Band gap among crystals that contain bismuth

Which of these 9 crystals that contain bismuth reaches a band gap of 4.609 eV? A miss of up to 0.100 eV is allowed. We compute the band gap of one candidate after another, using PBE0@PBE in GPAW. Structural relaxation was done first, with PBE, not with the method used for the values here. For each candidate we already have the mean atomic mass:

\begin{tabular}{lrr}
\hline
candidate & structure & mean atomic mass (u) \\
\hline
KSrHfBiO6 & F-43m & 61.0 \\
LaGa2BiO6 & P4/mmm & 58.3 \\
InGe4BiSb2Te10 & Pm & 118.5 \\
NaBiF4 & R-3m & 51.3 \\
Al3BiO6 & R3 & 38.6 \\
KZr2BiO6 & Pmm2 & 52.7 \\
Cs4TaBiCl12 & R-3m & 74.8 \\
CaBi2O4 & Imma & 74.6 \\
LaAl2BiO6 & P-3m1 & 49.8 \\
\hline
\end{tabular}

Earlier work on crystals that contain bismuth helps here. In those crystals, the band gap mostly falls as the mean atomic mass rises. So we pick candidates accordingly.

First up is KZr2BiO6, with a result of 5.493 eV. That is too high. So we pick a crystal with a higher mean atomic mass: KSrHfBiO6, whose mean atomic mass is 61.0 u. It gives 3.626 eV. Drawing a straight line through the last two results suggests a mean atomic mass of about 56.6 u. Next is LaGa2BiO6, which comes nearest with 58.3 u. It returns 4.608 eV. That matches 4.609 eV. The search ends after three runs.